Calculations with rVV10 in VASP 6.6.1 were run for BaSnO3 (cubic perovskite) to find the strain along [001] under uniaxial stress giving a volume per atom of 14.68 Å³, within 0.01 Å³. The available settings were -1, 0, +1 and +2 %, and no runs were made at other values.

The search began with a run at 0 % and a result of 14.76 Å³. The value at that point was too high. Since stretching a crystal usually gives it more volume, the next run used -1 %, which gave 14.68 Å³. With this result inside the tolerance, the search was complete after two runs.